Ti2Ta3Nb3C4 (P3m1): the strain along [0001] under uniaxial stress required for a given volume per atom

Calculations with optB88-vdW in SIESTA 5.4.2 were used to find the strain along [0001] under uniaxial stress at which Ti2Ta3Nb3C4 (P3m1) has a volume per atom of 13.714 Å³, within 0.006 Å³. No runs can be made at settings other than -1.5, -1, -0.5 and 0 %.

At -0.5 %, the first run gave 13.797 Å³. Because the result so far was too high and stretching a crystal usually gives it more volume, -1.5 % was chosen next. It gave 13.714 Å³. This lies within the tolerance, and the search was stopped after two runs.